### Determination of the pressure at which MoSeS (R3m) attains a given volume per atom

Calculations with PBE+D3(BJ) in GPAW 26.7.0 are used to determine the pressure at which the volume per atom of MoSeS (R3m) equals 18.120 Å³, within 0.070 Å³. The settings at which a calculation may be performed are restricted to 0, 1, 2, 3 and 4 GPa.

The search is begun at 0 GPa, where 18.269 Å³ is found. It is known that pressure lowers the volume per atom. With the current value too high, the setting is therefore moved to 2 GPa, and 17.655 Å³ is obtained. The target is bracketed by the runs at 0 GPa and 2 GPa. At 1 GPa, which lies in between, a value of 17.934 Å³ is obtained. No setting meets the tolerance. The neighbouring settings 0 GPa and 1 GPa give results on either side of 18.120 Å³, and the nearer of them, from 0 GPa, is 18.269 Å³. Linear interpolation between the two places the target at about 0.4 GPa.

All runs described above are listed below in the order in which they were carried out.

| pressure (GPa) | volume per atom (Å³) |
|---|---|
| 0 | 18.269 |
| 2 | 17.655 |
| 1 | 17.934 |